Which of 10 crystals of four elements has a maximum zone-centre phonon frequency without LO shift of 484 cm⁻¹, within 30 cm⁻¹? To answer this, the maximum zone-centre phonon frequency without LO shift is calculated candidate by candidate at the r2SCAN level using VASP 6.6.1.

The mean nearest-neighbour distance of each candidate, known from earlier calculations, is listed below.

```
candidate   structure  mean nearest-neighbour distance (Å)
NbAlCoRu         P4mm                                2.596
AlGa2InAs4      P-4m2                                2.484
Y2AlInN4         P2/m                                2.256
AlHgSbSe          R3m                                2.545
Ga3AsPN          Imm2                                2.214
CaGaSiH          P3m1                                2.065
LaCuSO         P4/nmm                                2.381
K2GaBO4         F-43m                                1.930
Ca3Ag3BiP2        P-6                                2.827
Cd3SnTeSe3       P3m1                                2.726
```

Previous results for crystals of four elements reveal an inverse correlation: those with a larger mean nearest-neighbour distance mostly exhibit a lower maximum zone-centre phonon frequency without LO shift. This informs the order of evaluation.

The first candidate, K2GaBO4, gives a maximum zone-centre phonon frequency without LO shift of 1039 cm⁻¹.

With the value too high, a larger mean nearest-neighbour distance is sought, and LaCuSO (2.381 Å) is selected. It returns 470 cm⁻¹.

This crystal therefore meets the criterion of 484 cm⁻¹, and the search concludes after two runs.